The question is at which biaxial strain in the (100) plane the volume per atom of SiO2 (I4_1/amd) reaches 9.13 Å³, within 0.03 Å³. I answer it with SevenNet-0 calculations in SevenNet 0.13.0. My runs are limited to 0, +1.5, +3 and +4.5 %.

Starting point: 0 %, with a result of 8.75 Å³.
Status: the value is too low. From physics, stretching a crystal usually gives it more volume. I therefore ran +3 % next, which returned 9.14 Å³.
That is within tolerance, so I stopped there.